Task: set the thickness of a film with (100) faces so that the surface energy of Si2GeC (Pmn2_1) is 0.70 J/m², within 0.02 J/m². Method: PBEsol. Program: GPAW 26.7.0. The choice of setting is limited to 4.9, 6.5, 8.1 and 9.7 Å.

At 6.5 Å, the first run gives 0.88 J/m².

Too high. With one run, the way to go is unclear. The second run, at 4.9 Å, gives 1.14 J/m².

The last step went the wrong way. The next run is at 9.7 Å, on the other side. It gives 0.71 J/m².

This is close enough. The search stops.

All runs described above are given below, in order.

```
thickness (Å)  surface energy (J/m²)
6.5                             0.88
4.9                             1.14
9.7                             0.71
```